### Which pressure puts the minimum direct gap of SrSnO3 (cubic perovskite) where I want it

Using G0W0@PBE in ABINIT, I vary the pressure until the minimum direct gap of SrSnO3 (cubic perovskite) is 3.986 eV to within 0.050 eV. The crystal structures had been relaxed with r2SCAN before these calculations. Runs are possible at 0, 2.5, 5 and 10 GPa and at no other setting.

At 0 GPa the result is 3.727 eV. My starting point was already at the end of the range, and the result there was too low. That leaves only one direction to go, so the next run was 5 GPa, which gave 4.219 eV.

A straight line through the last two runs reaches the target at about 2.6 GPa. The nearest setting available is 2.5 GPa, which gives 3.982 eV. Close enough to 3.986 eV. Search done.